# Determination of the pressure required for a target lattice parameter c in TiS2 (I-42d)

For TiS2 (I-42d), the pressure required to bring the lattice parameter c to 9.963 Å, within 0.003 Å, was established by a series of PBEsol calculations with CP2K. Runs can be performed only at the settings 0, 0.5, 1 and 1.5 GPa, and no intermediate values are accessible.

The search was started at 0 GPa, where 9.981 Å was found. The value obtained so far was too high. Since pressure usually shortens the lattice parameters, the search moved to 0.5 GPa, which gave 9.969 Å. A further step in the same direction was taken to 1 GPa, because the previous one had fallen short. This gave 9.954 Å. The search ends without a suitable setting. The target of 9.963 Å lies between the results for the neighbouring settings 0.5 GPa and 1 GPa, but neither of them is within the tolerance. The closest result, 9.969 Å, is obtained with 0.5 GPa. Linear interpolation between the two results places the target at approximately 0.70 GPa.